# Screening crystals that contain magnesium for a target band gap

Among 16 crystals that contain magnesium, the aim is a band gap of 1.88 eV within 0.20 eV. Candidates are calculated one after another with r2SCAN in VASP. Listed below is the mean nearest-neighbour distance for each candidate, as found in earlier calculations.

| candidate | structure | mean nearest-neighbour distance (Å) |
|---|---|---|
| MgZn8CdSe10 | P3m1 | 2.468 |
| Mg5HgS6 | P3m1 | 2.459 |
| MgZr | WC type | 3.045 |
| Mg6Si2SO | C2/m | 2.282 |
| Mg5ZnO6 | P4/mmm | 2.095 |
| MgGa2O4 | spinel | 1.977 |
| CaMgSi2O6 | C2/c | 1.731 |
| MgZnAg | Cmcm | 2.617 |
| Mg3Si2GeAs6 | P31m | 2.389 |
| MgSiO3 | R-3c | 1.682 |
| YMg2AsC | P4mm | 2.326 |
| MgSe | P4_2/mnm | 2.551 |
| Mg4Ag3Au | Im-3m | 2.847 |
| LaMg2 | cubic Laves | 3.284 |
| Mg8SiGe3 | Pm-3m | 2.748 |
| Mg3AsN | Pm-3m | 2.273 |

For crystals that contain magnesium, earlier results point to a trend: a larger mean nearest-neighbour distance mostly comes with a smaller band gap. The choice of candidates follows it. First comes MgZn8CdSe10, whose band gap comes out as 1.54 eV. The next candidate, Mg3Si2GeAs6, has a smaller mean nearest-neighbour distance (2.389 Å), as the last result was too low. It gives 0.00 eV. Contrary to the rule of thumb, the result for Mg3Si2GeAs6 is further from the target. The mean nearest-neighbour distance alone does not settle the matter, and the search proceeds. Since the result is too low, the next candidate has a smaller mean nearest-neighbour distance. MgGa2O4, with 1.977 Å, gives 4.05 eV. From a linear estimate through the last two results, the target lies near a mean nearest-neighbour distance of 2.198 Å. The closest remaining candidate is Mg3AsN, at 2.273 Å, which gives 2.06 eV. That is close enough to 1.88 eV, so the search stops after four runs.